Out of 11 crystals of space group Aem2, the goal is one with a bulk modulus of 70.3 GPa, within 0.9 GPa. Candidates are calculated one after another with PET-MAD-S 1.6 in UPET.

For each candidate, the mean nearest-neighbour distance is known from earlier work. The table lists them.

```
candidate      mean nearest-neighbour distance (Å)
MgZnCdHgSe4                                  2.528
CdCu2GeS4                                    2.295
ZnCu2GeSe4                                   2.404
Hf3TaSiC                                     2.516
CdCu2SnTe4                                   2.622
Al2CuAgTe4                                   2.604
Al3In3Sb2AsP3                                2.501
CdCu2SiSe4                                   2.360
Mg2AlAgS4                                    2.334
GaCuTeS                                      2.391
AlIn3SbP3                                    2.482
```

What helps in picking candidates is that, for crystals of space group Aem2, earlier results mostly pair a larger mean nearest-neighbour distance with a lower bulk modulus.

1. Starting with Mg2AlAgS4, the result is 62.2 GPa.
2. To bring the value up, the next candidate needs a smaller mean nearest-neighbour distance. That is CdCu2GeS4, with 2.295 Å, which gives 70.5 GPa.

So this crystal is the one, found after two runs.